For MgZnO2 (P-4m2), the Debye temperature depends on the biaxial strain in the (100) plane. The aim is to find the setting that gives 465.30 K within a tolerance of 1.00 K, and PBEsol calculations in Quantum ESPRESSO are used for this. The settings at which a calculation may be performed are restricted to -2, -1, 0, +1 and +2 %.

A starting value of 461.20 K is obtained at 0 %.

The value falls short of the target, but one run does not show which way to go. A further run at -2 % is made, and 446.22 K is obtained.

A straight line through the last two runs reaches the target at about +0.5 %. The nearest available setting is +1 %, which gives 465.92 K.

The result agrees with the target within the tolerance, so the search is stopped after three runs.